Which biaxial strain in the (0001) plane gives Al2Ga3InN6 (P3m1) a strain normal to the plane of -0.7 %, within 0.1 %? Each run is a PET-MAD-S 1.6 calculation in UPET. The available settings are -2.4, -1.2, +1.2 and +2.4 %, and no runs can be made at other values.

Initial setting +2.4 % gives -1.3 %. So far the result is too low. Because a crystal that is stretched in a plane usually gets thinner across it, the search moves to -1.2 %. The result there is 0.6 %. On a straight line through the last two runs, the target falls at about +1.3 %. The run at +1.2 %, closest to that, gives -0.7 %. This meets the target within the tolerance, and no further runs are needed.